Which of 10 crystals that contain tantalum has a density of 11.8 g/cm³, within 0.3 g/cm³? Candidates were calculated one after another with PBEsol in VASP.

Each candidate's mean atomic mass, known in advance, appears in the table below.

```
candidate    structure  mean atomic mass (u)
Ti2Ta3          I4/mmm                   128
RbNaTa2O6         Amm2                    57
Zr4TaNbW2C8        P-1                    69
Ba3Ta2PbO9    P6_3/mmc                    75
TaSbO5            Pmmm                    55
Ta4Nb3C7          R-3m                    78
Ta2InCuO6          R32                    64
Mg2TaO3          P-3m1                    46
Ta2Rh           I4/mcm                   155
Ta7Ag            Im-3m                   172
```

Earlier results for crystals that contain tantalum show that those with a higher mean atomic mass mostly have a higher density, and this trend guided the choice of candidates.

1. We began with Zr4TaNbW2C8, whose density comes out as 9.9 g/cm³.
2. With the value below the target, we turned to Ta4Nb3C7, whose mean atomic mass is higher at 78 u, giving 11.7 g/cm³.

No other candidates were needed, because this crystal meets the target of 11.8 g/cm³ within the tolerance.